## Looking among crystals of space group R3m that contain phosphorus for one with a given minimum optical phonon frequency

Among 10 crystals of space group R3m that contain phosphorus, I looked for one with a minimum optical phonon frequency of 138.54 cm⁻¹ (within 4.00 cm⁻¹), calculating the candidates one after another with r2SCAN in the unnamed plane-wave code.

Earlier calculations already give the bulk modulus for every candidate, as listed here:

| candidate | bulk modulus (GPa) |
|---|---|
| Al2PN | 122.0 |
| In4SbP3 | 59.1 |
| In3BAs2P2 | 69.9 |
| K4CdAsP | 16.9 |
| GaBP2 | 112.7 |
| InBSbP | 76.6 |
| AlIn3Sb3P | 51.6 |
| Ga8As4P3N | 83.5 |
| GaIn3SbP3 | 63.7 |
| Al2AsP | 82.8 |

Since earlier results for crystals of space group R3m that contain phosphorus show that a higher bulk modulus mostly comes with a higher minimum optical phonon frequency, that relation is used to decide which candidate to try.

For the first candidate, In3BAs2P2, the calculated minimum optical phonon frequency is 38.26 cm⁻¹. As the result lies below the target, the search continues with Al2PN, where the bulk modulus is higher at 122.0 GPa, and obtains 161.45 cm⁻¹. A straight line through the last two results puts the target at a bulk modulus of about 112.3 GPa. Of the remaining candidates, GaBP2 comes closest at 112.7 GPa, and it gives 135.78 cm⁻¹. This is the crystal we were looking for, so the search stops here.